## Finding the shear strain between [1-100] and [11-20] that gives Hf (hcp) a chosen mean nearest-neighbour distance

For Hf (hcp) I look for the shear strain between [1-100] and [11-20] at which the mean nearest-neighbour distance comes to 3.120 Å, within 0.001 Å, using r2SCAN calculations in the unnamed plane-wave code. Runs are possible at 0, +2.25, +4.5 and +6.75 %, and at no other settings.

The first run, at 0 %, gives 3.126 Å.

My first run used a setting at one end of the range, and the value came out too high. That leaves settings on one side only, so I try +2.25 % next, which gives 3.120 Å.

The result lies within the tolerance of the target, so I am done after two runs.